For WMoSe4 (single layer), the question is which share of Se replaced by Te gives a lattice parameter a of 3.4942 Å within 0.0100 Å. It is answered with PBEsol calculations, run in VASP. Only the settings 0, 25, 50, 75 and 100 % are available for runs.

A first run is made at 25 %. It gives 3.3246 Å. With the result too low and only one point so far, a second run at 0 % is needed. It yields 3.2713 Å. The change went the wrong way. A run at 75 %, on the other side, follows and gives 3.4404 Å. The last two results, joined by a straight line, reach the target at about 99 %. A run at 100 %, the nearest setting, gives 3.4942 Å. This is within the tolerance of the target, so the search ends after four runs.